The target is a transverse strain of 1.1 % for BaSb2 (P2_1/m), within 0.1 %. We calculate with PBE in VASP 6.6.1 to locate the strain along [010] under uniaxial stress that gives it. Runs are available at -3, -1.5, +1.5 and +3 % and at no other setting.

The first run, at +3 %, gives -0.8 %. The value so far is too low. Since a crystal that is stretched in one direction usually shrinks across it, the search moves to +1.5 %, which gives -0.5 %. The change points the right way but falls short. We go on to -1.5 % and obtain 0.5 %. The linear estimate from the last two runs points to about -3.3 %, so we run at -3 %, the closest available setting. It yields 1.1 %. That meets the target of 1.1 % within the tolerance, and the search stops after four runs.